Question: at what biaxial strain in the (001) plane is the density of Si11Ge (P-4m2) equal to 2.52 g/cm³, within 0.01 g/cm³? Method: PBE calculations with Quantum ESPRESSO. Keep in mind that runs can be done at 0, +1.2, +2.4 and +3.6 % and nowhere in between.

Start with 0 %: the result is 2.55 g/cm³.

So far the result is too high. We know that stretching a crystal usually lowers its density, so we move to +1.2 % and get 2.52 g/cm³.

This meets the target within the tolerance, and the search ends.